Among 9 crystals of space group Pmm2 that contain selenium, one is sought whose minimum optical phonon frequency is 28 cm⁻¹ within 2 cm⁻¹. Calculations with PBE in Quantum ESPRESSO are run on one candidate after another. For reference, the table below gives the mean nearest-neighbour distance of the candidates, taken from earlier calculations.

| candidate | mean nearest-neighbour distance (Å) |
|---|---|
| MgZn2HgSe4 | 2.531 |
| Zn2Cd2TeSe3 | 2.570 |
| MgZnSeS | 2.433 |
| MgMnSeS | 2.476 |
| RbYSeO | 2.499 |
| ZnHgTeSe | 2.618 |
| Mg2Zn2Te3Se | 2.631 |
| MgZn3Se4 | 2.494 |
| ZnCdSeS | 2.462 |

We can use a trend seen before in crystals of space group Pmm2 that contain selenium: a larger mean nearest-neighbour distance mostly comes with a lower minimum optical phonon frequency. It points to the next candidate.

The first candidate is MgZn3Se4. Its minimum optical phonon frequency comes out at 57 cm⁻¹.

The last result sits above the target. Next comes Zn2Cd2TeSe3, with its larger mean nearest-neighbour distance of 2.570 Å, and it gives 38 cm⁻¹.

Drawing a straight line through the last two results, the target should lie near a mean nearest-neighbour distance of 2.610 Å. The closest remaining candidate is ZnHgTeSe (2.618 Å), which gave 29 cm⁻¹.

That matches 28 cm⁻¹ within the tolerance, so this is our crystal.